**Which of the crystals of two elements has the band gap we are after?**

We are looking for a crystal with a band gap of 4.10 eV, within 0.20 eV, among 15 crystals of two elements. The band gap of each candidate is calculated with r2SCAN+D3(BJ) in the unnamed code, one by one. We can start from earlier results, which give the following values of mean nearest-neighbour distance for the candidates.

| candidate | mean nearest-neighbour distance (Å) |
|---|---|
| Bi2Se3 (R3m) | 2.894 |
| MoSi2 (P6_222) | 2.543 |
| SiSn (wurtzite) | 2.590 |
| GaSe (P-6m2) | 2.443 |
| AsCl5 (P2_1/c) | 2.181 |
| LaF3 (Pnma) | 2.434 |
| Ga2Te5 (C2/m) | 2.663 |
| BiI (zinc blende) | 3.227 |
| PtS2 (P6_3/mmc) | 2.436 |
| CCl4 (C2/c) | 1.772 |
| GeO2 (CdI2 type) | 1.908 |
| GaSb (wurtzite) | 2.638 |
| AgPd3 (I4/mmm) | 2.754 |
| BN (zinc blende) | 1.559 |
| AlSb (wurtzite) | 2.659 |

For crystals of two elements, earlier results show that mean nearest-neighbour distance and band gap tend to move in opposite directions: a larger mean nearest-neighbour distance mostly means a smaller band gap. We use this to pick the next candidate. The first candidate is AlSb, with a band gap of 1.43 eV. Since the value falls short, we look for a smaller mean nearest-neighbour distance and choose AsCl5, with 2.181 Å. Its result is 1.84 eV. That falls short of the target, which points to a smaller mean nearest-neighbour distance. The choice is CCl4, with a mean nearest-neighbour distance of 1.772 Å, and it comes out at 4.63 eV. A linear estimate from the last two results points to a mean nearest-neighbour distance near 1.850 Å. Of those still untested, GeO2 is closest at 1.908 Å, and it comes out at 4.05 eV. This is the crystal we were looking for.